Using PBE in VASP 6.6.1, we search for the biaxial strain in the (001) plane that brings the electronic permittivity of Cs2SnCl6 (Fm-3m) to 2.728, accepting any result within 0.004. The setup allows runs at -2, -1, 0, +1 and +2 % only, and nothing in between.

The first run, at 0 %, gives 2.703. The value is below the target. With only one point we cannot yet see the direction, so the next run was at −2 %, giving 2.750. A linear estimate from the two most recent runs gives about −1.1 %. The nearest available setting is −1 %, which yields 2.726. That result falls inside the tolerance, and the search ends after three runs.